# Screening crystals of space group P1 for a chosen band gap

Which of 10 crystals of space group P1 has a band gap of 1.5 eV, within 0.1 eV? The band gap is calculated with AM05 in SIESTA, one candidate at a time. The crystal structures come from an earlier relaxation with PBEsol.

Each candidate comes with a known mean atomic mass, listed below.

\begin{tabular}{lr}
\hline
candidate & mean atomic mass (u) \\
\hline
PdPt3Si2Ge2 & 111.6 \\
In4Se5S & 88.6 \\
TaNb3N4O4 & 48.3 \\
Ti3GeN4O2 & 30.4 \\
Ta3NbN4O4 & 63.0 \\
HfTa2Nb2C5 & 78.6 \\
Sc2GeTe2Se2 & 82.2 \\
In2Se2S & 83.9 \\
TiGe3N4O2 & 35.4 \\
MgHf2CdFe4Re4 & 121.8 \\
\hline
\end{tabular}

Among crystals of space group P1, a higher mean atomic mass mostly goes with lower values of band gap, according to earlier results. The search uses this.

Calculated first, In4Se5S gives 1.1 eV. The value is too low, so HfTa2Nb2C5 is tried next for its lower mean atomic mass of 78.6 u. It gives 0.0 eV. Against the rule of thumb, HfTa2Nb2C5 moved the result away from the target. The mean atomic mass alone does not decide, and the search continues. Because the result was too low, the search turned to a lower mean atomic mass. TiGe3N4O2, with a mean atomic mass of 35.4 u, gave 2.8 eV. Linear estimate from the last two results: a mean atomic mass of about 55.5 u. Next is TaNb3N4O4, nearest at 48.3 u, giving 1.6 eV. This is the crystal that was looked for, and the search ends.